Matching a target formation energy within crystals that contain ruthenium

The task is to find, among 11 crystals that contain ruthenium, one with a formation energy of 0.25 eV/atom to within 0.05 eV/atom. I run PBE+D3(BJ) in the unnamed code for one candidate after another.

From earlier calculations I already have the mean nearest-neighbour distance for every candidate:

```
candidate   structure  mean nearest-neighbour distance (Å)
Ta3RuSeS7        P3m1                                 2.45
RhRu3      Cu3Au type                                 2.67
RuBiO3            R-3                                 2.06
AgRu3      Cu3Au type                                 2.72
RuSe2            Pa-3                                 2.47
RuSe2       CdI2 type                                 2.48
Ru2Br3Cl3          Pm                                 2.41
RuSe2        P6_3/mmc                                 2.49
IrRu3      Cu3Au type                                 2.68
RuWO4           P-6m2                                 2.04
PdRu3      Cu3Au type                                 2.69
```

Among crystals that contain ruthenium, a larger mean nearest-neighbour distance has mostly gone with a higher formation energy in earlier results, and this guides my choice.

1. First I calculate Ta3RuSeS7 and get -0.92 eV/atom.
2. Below the target. A crystal with a larger mean nearest-neighbour distance comes next, AgRu3 with 2.72 Å, giving 0.61 eV/atom.
3. Linear estimate from the last two runs: a mean nearest-neighbour distance of about 2.66 Å. Of those left, RhRu3 (2.67 Å) is nearest and gives 0.08 eV/atom.
4. A straight line through the last two results puts the target at a mean nearest-neighbour distance of about 2.69 Å. Of the candidates left, PdRu3 comes nearest, with 2.69 Å, and it gives 0.23 eV/atom.

With this crystal the search is complete after four runs.